# Selecting among films that contain sulfur by ionisation energy

Goal: an ionisation energy of 5.893 eV, within 0.060 eV, among 11 films that contain sulfur. Candidates are calculated singly with PW91 in PySCF. The crystal structures had been relaxed with PBEsol before these calculations. Before the search, the band gap of each candidate is known from previous calculations, as listed below.

| candidate | crystal structure | film | band gap (eV) |
|---|---|---|---|
| BaS(110) | – | 11 Å, Ba at the surface | 1.640 |
| CdS(110) | zinc blende | 6.2 Å | 1.852 |
| SnS(110) | rock salt | 12.2 Å | 0.589 |
| Ba3Pb2S5(110) | – | 11 Å, Pb at the surface | 0.585 |
| In2TeS(100) | Pmn2_1 | 8.4 Å | 0.773 |
| Hg2SeS(11-20) | P3m1 | 6.4 Å | 1.345 |
| HgS(110) | zinc blende | 10.4 Å | 0.615 |
| Cd2SeS(110) | – | 9 Å, S at the surface | 1.463 |
| PbS(001) | rock salt | 17.7 Å | 0.992 |
| CdHgTeS(11-20) | R3m | 8.7 Å | 1.045 |
| AlAgS2(110) | I-42d | 9.9 Å | 2.060 |

For films that contain sulfur, earlier results link band gap and ionisation energy: where the band gap is larger, the ionisation energy is mostly higher. This trend guides the choice. First comes HgS(110), whose ionisation energy is 5.428 eV. The value falls short of the target. A crystal with a larger band gap is next, PbS(001) with 0.992 eV, and it gives 4.363 eV. The step to PbS(001) went the wrong way, contrary to the rule of thumb. The band gap is only part of the picture. A crystal with a larger band gap is required because the result lies below the target. CdS(110), with a band gap of 1.852 eV, is calculated next and gives 5.893 eV. This is the crystal sought. It was found after three runs.